**Setting the volume per atom of Ba3ZrTi2O9 (P4mm) by adjusting the strain along [001] under uniaxial stress**

This page records a search for the strain along [001] under uniaxial stress at which the volume per atom of Ba3ZrTi2O9 (P4mm) comes to 13.63 Å³, with a tolerance of 0.01 Å³. All runs use MACE-MPA-0+D3(BJ) in MACE 0.3.16. We can run calculations at -1, -0.5, 0, +0.5 and +1 % and at no other settings.

Starting at 0 %, the result is 13.70 Å³.

So far the result is too high, and we know that stretching a crystal usually gives it more volume. That points to -1 % as the next setting. It gives 13.64 Å³. The result lies within the tolerance, which ends the search after two runs.